Which of 11 crystals of space group Amm2 has a band gap of 2.656 eV, within 0.100 eV? The band gap is calculated with r2SCAN in VASP, one candidate at a time. For each candidate, the mean atomic mass is already available:

```
candidate      mean atomic mass (u)
Y4ZrHfO10                        49
SnPbBiSbCl2O4                    79
Zr2VW3Si3                        97
Ga3AlN4                          37
ZrSiGe2O6                        36
Ta3B2C                           96
Al3CoNiPt                        66
Al2GaInP4                        45
Sr4Al2PN                         56
NiIrGe                          108
Sc2AlIn3N6                       45
```

Earlier results for crystals of space group Amm2 show that those with a higher mean atomic mass mostly have a smaller band gap. This guides the choice of the next candidate. For a start, Al2GaInP4 is taken. Its band gap is 1.716 eV. The value lies below the target, so the next candidate needs a lower mean atomic mass. ZrSiGe2O6, with 36 u, gives 2.979 eV. The last two results, on a straight line, point to a mean atomic mass of about 38 u. Among those left, Ga3AlN4 is closest with 37 u. Its result is 2.656 eV. This is the crystal the search was aiming for.